Among 13 crystals of space group P3m1 that contain selenium, a crystal with a lattice parameter a of 4.35 Å, within 0.02 Å, is sought. Candidates are calculated one after another with LDA, using CP2K 2026.2.

The mean atomic mass is already known for each candidate and is listed in the following table.

```
candidate	mean atomic mass (u)
In2TeSe	109.1
Cd2SeS	84.0
Sb6Te5Se	120.6
Zn2TeSe	84.3
Bi5SbTe5Se	157.0
Al2TeSe	65.1
Bi5SbSe6	136.7
Cd5HgTeSe5	107.1
Ti2SeS3	45.1
Sn3Se4S2	81.8
Zn3HgSe2S2	77.3
BiSb5Te5Se	127.9
Ga2TeSe	86.5
```

For crystals of space group P3m1 that contain selenium, the lattice parameter a is mostly larger where the mean atomic mass is higher, according to earlier results. This relation informs the selection.

The first candidate is Cd2SeS, with a calculated lattice parameter a of 4.18 Å. The result lies below the target. Moving to a higher mean atomic mass, the next candidate is Cd5HgTeSe5 (107.1 u), which gives 4.32 Å. On a linear estimate from the last two results, the target corresponds to a mean atomic mass of about 112.0 u. The nearest remaining candidate is In2TeSe, with 109.1 u. It gives 4.14 Å. The result for In2TeSe moved away from the target, contrary to the rule of thumb, which shows that the mean atomic mass is not the only factor. The search continues. Since the value falls short of the target, the next candidate should have a higher mean atomic mass. The calculation for Bi5SbSe6, whose mean atomic mass is 136.7 u, gives 4.17 Å. Because the result lies below the target, the choice falls on a crystal with a higher mean atomic mass, namely Bi5SbTe5Se (157.0 u). The calculated value is 4.35 Å. This lies within the tolerance, and the crystal is accordingly the one being looked for.